A search of crystals of space group P2/m by volume per atom

Among 12 crystals of space group P2/m, I searched for one with a volume per atom of 23.4 Å³, within 0.6 Å³. The calculations used PBEsol in the unnamed code, one candidate per run. The candidates and their known mean atomic mass:

| candidate | mean atomic mass (u) |
|---|---|
| Ta3V | 148 |
| TaVSe5 | 90 |
| SnPbSeS | 109 |
| SrEuMg4Sb4 | 82 |
| AlCuSO | 35 |
| TaNb2C3 | 67 |
| Ti2TaNbW4 | 138 |
| Al4Co3Ni2Ru3 | 59 |
| LaVMo2 | 95 |
| LuVMo2 | 104 |
| Ta5Nb | 166 |
| LiAl10CuO16 | 21 |

Earlier results for crystals of space group P2/m show that those with a higher mean atomic mass mostly have a larger volume per atom. I used that to choose among the candidates.

1. The search began with SnPbSeS. That gives 26.0 Å³.
2. Too high, so I picked TaVSe5, whose mean atomic mass is lower at 90 u. Its result is 23.5 Å³.

That matches the target of 23.4 Å³. The search ends with this crystal, after two runs.